# Which of the crystals that contain sodium has the wanted band gap

The task is to find, among 11 crystals that contain sodium, one whose band gap is 5.0 eV within 0.2 eV. The band gap comes from LDA calculations in VASP, run for one candidate at a time. Before these calculations, the structures had been relaxed with PBE.

The table below gives the known mean atomic mass of each candidate.

```
candidate    structure  mean atomic mass (u)
NaLaRu2O6       P4/mmm                  46.0
Na3TaH6O7           R3                  21.6
RbNa3F4           Cmmm                  28.8
Na2Ti3Cl8         R-3m                  36.4
Na2Au3            Immm                 127.4
Na3LiF4          Pm-3m                  19.0
Na2SeO            P31m                  35.2
CsNaNbSe2         P3m1                  81.3
NaLiNb2S6          R32                  40.8
Na4MgTe2Cl2     I4/mmm                  49.2
Na4ZrCO6            C2                  24.3
```

In earlier results for crystals that contain sodium, the mean atomic mass and the band gap mostly move in opposite directions. A higher mean atomic mass therefore points to a smaller band gap, and that guides the choice.

The first candidate is CsNaNbSe2, with a band gap of 0.0 eV.

The last result lies below the target. Going to a lower mean atomic mass, the choice is Na3LiF4 with 19.0 u, giving 6.1 eV.

A straight line through the last two results puts the target at a mean atomic mass of about 30.2 u. Of the remaining candidates, RbNa3F4 comes closest with 28.8 u, and it gives 5.0 eV.

The value is acceptably close to 5.0 eV, which makes this crystal the answer.